## Finding a target Debye temperature among crystals of three elements

Among 12 crystals of three elements, we look for a Debye temperature of 292 K, within 10 K. Calculations with HSE06 in the unnamed plane-wave code test the candidates one after another.

The mean atomic mass of each candidate is already known:

| candidate | mean atomic mass (u) |
|---|---|
| TaNb3B4 (Pm-3m) | 62.9 |
| TiMoN (Imma) | 52.6 |
| FeCo2Pb (Heusler) | 95.2 |
| CaPbO3 (R-3) | 59.1 |
| Al10WMo (P321) | 45.8 |
| ScSiO (R-3m) | 29.7 |
| NiIrSi2 (Pmc2_1) | 76.8 |
| LaWO4 (Cmmm) | 64.5 |
| NbV3C4 (Pm-3m) | 36.7 |
| Y3Mg2Sn (P-3m1) | 72.3 |
| NbRuGe (P-6m2) | 88.9 |
| ZrTa3C4 (Pmmm) | 85.3 |

The choice is guided by earlier results. In crystals of three elements, a higher mean atomic mass mostly comes with a lower Debye temperature. Candidate one is LaWO4. Its calculated Debye temperature is 378 K. Too high. We move to a higher mean atomic mass and pick Y3Mg2Sn (72.3 u). The result is 298 K. This is within the tolerance. It is the crystal we were looking for.